### Search over thickness of a film with (100) faces for a target ionisation energy in YSc2InN4 (I-4m2)

For YSc2InN4 (I-4m2), the thickness of a film with (100) faces was sought at which the ionisation energy equalled 3.754 eV to within 0.002 eV. All runs used PBEsol in VASP. Only the settings 4.6, 6.9, 9.2 and 11.5 Å were available for runs.

A first calculation at 9.2 Å returned 3.758 eV. The first value was above the target. A probe at 4.6 Å was made next and yielded 3.604 eV.

The target lay between the results at 4.6 Å and 9.2 Å, so 6.9 Å was run next. It gave 3.754 eV. This was within the tolerance, and the search ended after three runs.

The runs described above are listed below in the order in which they were carried out.

| thickness (Å) | ionisation energy (eV) |
|---|---|
| 9.2 | 3.758 |
| 4.6 | 3.604 |
| 6.9 | 3.754 |